**Reaching a target change in volume per atom in TiIr3 (Cu3Au type) by adjusting the pressure**

The target is a change in volume per atom of -2.25 % for TiIr3 (Cu3Au type), with a tolerance of 0.08 %. Runs with HSE06 in the unnamed plane-wave code are made at different values of the pressure until it is met. Calculations are available only at 2, 4, 6 and 8 GPa.

A first run at 4 GPa gives -1.16 %. This value is too high. One run does not show which way to move, so a second run is made at 6 GPa. It gives -1.71 %.

A linear estimate based on the two most recent runs gives about 8.0 GPa. The nearest setting available is 8 GPa, and the result there is -2.25 %. This lies within the tolerance of the target, and the search ends.

The following table summarizes every run in chronological order.

```
pressure (GPa)  change in volume (%)
4                              -1.16
6                              -1.71
8                              -2.25
```